Goal: find the biaxial strain in the (0001) plane that brings the strain normal to the plane of TaCrMoC3 (P3m1) to -1.31 %, give or take 0.20 %. Method: PBE, code: the unnamed code. Runs are possible only at -2, -1, +1 and +2 %.

The first run, at -1 %, gives 0.93 %. Our last value was too high, and since a crystal that is stretched in a plane usually gets thinner across it, we know where to look next. The run at +1 % gives -0.89 %. The value moved toward the target but did not reach it, so we push on to +2 %. The result is -1.82 %. The search ends without a match. The target of -1.31 % lies between the results for +1 % and +2 %, which are neighbouring settings, but neither result is within the tolerance. The closer one is +1 %, with -0.89 %. A straight line between the two results reaches the target at about +1.5 %.